Target: a density of 5.51 g/cm³, within 0.02 g/cm³, for ScAl2InN4 (P2/m). Setting varied: biaxial strain in the (001) plane. Method: PET-OMat-S in UPET. The accessible settings are limited to -2, -1, 0, +1 and +2 %.

Run one, at +1 %: 5.34 g/cm³.
So far the result is too low. Because stretching a crystal usually lowers its density, the search moves to −1 %. The result there is 5.52 g/cm³.
This matches the target within the tolerance. The search ends here, after two runs.